To find the strain along [001] under uniaxial stress at which the mean nearest-neighbour distance of Sc3InN4 (P4/mmm) comes to 2.251 Å within 0.001 Å, we ran r2SCAN calculations in VASP. Calculations could be set up at 0, +0.5, +1 and +1.5 % and at no other settings.

We started at 0 %, which gave 2.244 Å. Because stretching a crystal usually moves its atoms apart and the last result was too low, the next setting followed directly: +1 %. Its run gave 2.255 Å. Following a straight line through the last two points, the target should be reached near +0.64 %. We used +0.5 %, the nearest available setting, and obtained 2.251 Å. The value was within the tolerance, so we stopped after three runs.